# Search among crystals of space group Cm for a given minimum direct gap

Calculations with r2SCAN in VASP were made for one candidate after another, to find among 12 crystals of space group Cm one with a minimum direct gap of 2.230 eV within 0.080 eV.

Before the search, the mean nearest-neighbour distance of each candidate was known from earlier calculations. The values were these.

| candidate | mean nearest-neighbour distance (Å) |
|---|---|
| ZnBeTeS | 2.268 |
| Al3GaP4 | 2.367 |
| BaSrP2O6 | 1.760 |
| Ga4InP5 | 2.375 |
| AlIn3Sb4 | 2.758 |
| GeSnTe2 | 2.880 |
| AlGaIn4Sb6 | 2.759 |
| Ge2BiSbS5 | 2.490 |
| Zn2Cd3HgS6 | 2.422 |
| Al3AsP2 | 2.383 |
| Al2GaInSe6 | 2.426 |
| La2SiGeO7 | 1.811 |

The choice of candidates followed earlier results for crystals of space group Cm, in which a larger mean nearest-neighbour distance mostly came with a smaller minimum direct gap.

Calculation began with AlGaIn4Sb6, whose minimum direct gap came out at 0.227 eV. The result fell short of the target, and ZnBeTeS, whose mean nearest-neighbour distance was 2.268 Å, was chosen for its smaller mean nearest-neighbour distance. It gave 2.244 eV. This crystal was the one sought, and no further candidates were examined.